Pressure required for a target volume per atom in AlInAs2 (P-4m2)

At which pressure does the volume per atom of AlInAs2 (P-4m2) reach 25.16 Å³, within 0.03 Å³? Calculations with SCAN in VASP answer this. Runs are available only at 0, 0.5, 1 and 2 GPa.

The first run, at 0 GPa, gives 25.34 Å³. So far the value was too high. The next setting, 1 GPa, lies on the side indicated by the fact that pressure lowers the volume per atom. Its result was 24.98 Å³. A straight line through the last two runs reaches the target at about 0.50 GPa. The nearest available setting, 0.5 GPa, gives 25.16 Å³. The target of 25.16 Å³ is met within the tolerance, and the search is complete.